Runs with PBEsol in GPAW are used to locate the pressure at which the lattice parameter a of In2TeS (R-3m) equals 4.1483 Å, within 0.0010 Å. Runs can be set up at 0, 0.5, 1 and 1.5 GPa. Intermediate settings are not possible.

First run at 0 GPa: 4.1677 Å.

The value is too high. Pressure usually shortens the lattice parameters, so the search moves to 1 GPa, which gives 4.1477 Å.

The target was 4.1483 Å, and this result is within tolerance. Done.

Interpolation between runs puts exactly 4.1483 Å at about 0.970 GPa.